This search concerns NbCu3S4 (P-43m). We want the share of S replaced by Se at which its density is 4.711 g/cm³, within 0.060 g/cm³. All runs use PBE in the unnamed code. Pick the setting from this list: 0, 25, 50, 75 and 100 %. Other values cannot be run.

First we calculate at 0 %. This gives 4.020 g/cm³.

The first setting was at the edge of the range. Its result is too low. The remaining settings all lie on one side of it. Next comes 50 %, which gives 4.707 g/cm³.

With 4.707 g/cm³ at 50 %, the target is met. In total we made two runs.